Among 9 films that contain lithium, one with a work function of 2.888 eV is wanted, to within 0.040 eV. The work function is obtained for each candidate in turn with AM05, using SIESTA 5.4.2.

Previous calculations give the mean nearest-neighbour distance for each of the candidates. These values are set out in the table that follows.

```json
[
  {"candidate": "RbLi4La(11-20)", "crystal structure": "P6/mmm", "film": "7.8 Å", "mean nearest-neighbour distance (Å)": 3.20},
  {"candidate": "LiCu2Hg(0001)", "crystal structure": "–", "film": "7 Å, Cu at the surface", "mean nearest-neighbour distance (Å)": 2.53},
  {"candidate": "LiHg3(0001)", "crystal structure": "–", "film": "7 Å, Hg at the surface", "mean nearest-neighbour distance (Å)": 2.92},
  {"candidate": "Li2Mg(0001)", "crystal structure": "–", "film": "15 Å, Mg at the surface", "mean nearest-neighbour distance (Å)": 3.05},
  {"candidate": "Li2HfPd4Sn(110)", "crystal structure": "–", "film": "9 Å, Hf at the surface", "mean nearest-neighbour distance (Å)": 2.63},
  {"candidate": "Li3In2(10-11)", "crystal structure": "R-3m", "film": "11.7 Å", "mean nearest-neighbour distance (Å)": 2.88},
  {"candidate": "Li2GaPd4Sn(110)", "crystal structure": "–", "film": "9 Å, Ga at the surface", "mean nearest-neighbour distance (Å)": 2.57},
  {"candidate": "Li2ZnPd4Sn(110)", "crystal structure": "–", "film": "9 Å, Zn at the surface", "mean nearest-neighbour distance (Å)": 2.57},
  {"candidate": "LiAu2Hg(0001)", "crystal structure": "–", "film": "7 Å, Au at the surface", "mean nearest-neighbour distance (Å)": 2.78}
]
```

In earlier results for films that contain lithium, a smaller work function was mostly found where the mean nearest-neighbour distance was larger. This relation, limited to films that contain lithium, is used to select candidates.

The first candidate is Li2HfPd4Sn(110), with a work function of 3.765 eV. This is too high, so the next candidate has a larger mean nearest-neighbour distance: LiHg3(0001), with 2.92 Å. It gives 2.834 eV. Joining the last two results by a straight line gives a mean nearest-neighbour distance of about 2.90 Å for the target. Li3In2(10-11), with 2.88 Å, is the closest of those remaining and gives 2.911 eV. The crystal sought has therefore been found, after three runs.